### Looking through crystals that contain arsenic to match a required density

The task was to find which of 14 crystals that contain arsenic had a density of 5.8 g/cm³, within 0.2 g/cm³. The density was calculated with revPBE in SIESTA 5.4.2 for one candidate at a time. The known mean atomic mass of the candidates is listed in the next table.

```
candidate,mean atomic mass (u)
Al3Ga2Sb2As3 (R3m),69
LaCuAsCl (R3m),78
NaMgAs (P4/nmm),41
LaAs (rock salt),107
GaIn2SbAs2 (Imm2),95
NiAs (NiAs type),67
Al5As2P3 (I-4m2),38
GaIn2As2P (Imm2),80
Al3As2P (P3m1),44
Al8As4P3N (R3m),39
Al2SbAs (P-4m2),63
AlIn4As2N3 (R3m),68
BaRu2As2 (I4/mmm),98
AlGa5As6 (Cm),69
```

Earlier results for crystals that contain arsenic showed that those with a higher mean atomic mass mostly had a higher density, and this was used to guide the choice of candidates.

1. For the first candidate, AlIn4As2N3, the density was 5.5 g/cm³.
2. Since the result was below the target, I moved to a higher mean atomic mass and took Al3Ga2Sb2As3 (69 u). This gave 4.2 g/cm³.
3. The result for Al3Ga2Sb2As3 moved away from the target, against the rule of thumb, which showed that the mean atomic mass was not all that mattered. The search continued. Because the result was too low, the search turned to a higher mean atomic mass. GaIn2SbAs2, with a mean atomic mass of 95 u, gave 5.1 g/cm³.
4. To bring the value up, a candidate with a higher mean atomic mass was needed. The choice was LaAs, at 107 u, and its result was 5.9 g/cm³.

This matched the target of 5.8 g/cm³, and the search was stopped.